Searching crystals of space group Ama2 that contain selenium for a wanted formation energy

Task: among 10 crystals of space group Ama2 that contain selenium, find one with a formation energy of −0.44 eV/atom, within 0.01 eV/atom. Each candidate is calculated separately with r2SCAN in VASP. For each candidate, the mean nearest-neighbour distance was obtained in earlier calculations. The values are collected here.

```
candidate      mean nearest-neighbour distance (Å)
CuAgHgGeSe4                                  2.445
CdAg2SnSe2S2                                 2.512
ZnCu2GeSe4                                   2.401
CdCu2SnTeSe3                                 2.494
CdAg2SnSe4                                   2.577
CuAgHgSnSe4                                  2.497
CdAg2SnTe2Se2                                2.678
GaCuSiSe4                                    2.313
BeCu2SnSe4                                   2.323
Ag2GePbSe4                                   2.502
```

In earlier results for crystals of space group Ama2 that contain selenium, crystals with a larger mean nearest-neighbour distance mostly show a higher formation energy. That is the rule used here to select candidates.

1. The first candidate is GaCuSiSe4, with a formation energy of −0.50 eV/atom.
2. Since the result is too low, we pick a crystal with a larger mean nearest-neighbour distance, namely ZnCu2GeSe4 (2.401 Å), and get −0.44 eV/atom.

The search among the candidates therefore ends with this crystal, whose result lies within the tolerance.